Here the goal is a transverse speed of sound of 1.56 km/s, to within 0.10 km/s, and the candidates are 10 crystals of three elements. Using PET-OMAD-S in UPET, we calculate them one at a time.

Each candidate's mean atomic mass is known in advance, as the table shows:

```
candidate,mean atomic mass (u)
LuPd2Si2 (I4/mmm),89
Sc3TlB (Pm-3m),70
PdPtTe2 (R3m),139
Al4Sb3As (I-42m),69
Y2InN3 (I4/mmm),56
Mg3HgS4 (P-4m2),50
AgInTe2 (R3m),119
ZnCd3P8 (C222),54
Sc3GaGe (Pm-3m),55
YSc2N3 (P2_1/m),37
```

Past results for crystals of three elements point the way, since a higher mean atomic mass in these crystals has mostly come with a lower transverse speed of sound. The search begins with YSc2N3, giving 5.31 km/s. The result is above the target, so we turn to a crystal with a higher mean atomic mass, namely PdPtTe2 (139 u), which gives 1.16 km/s. Drawing a straight line through the last two points suggests a mean atomic mass of roughly 129 u. The nearest remaining candidate is AgInTe2 (119 u), which gives 1.33 km/s. The last two results, joined by a straight line, reach the target at a mean atomic mass of about 92 u. Among the remaining crystals, LuPd2Si2 is nearest with 89 u, giving 2.16 km/s. After four runs, the search comes up empty. Going by the results so far and the rule that guided the search, the crystal we want should have a mean atomic mass between 89 u and 119 u, yet none of the remaining candidates falls in that window. The closest result was that of AgInTe2, at 1.33 km/s.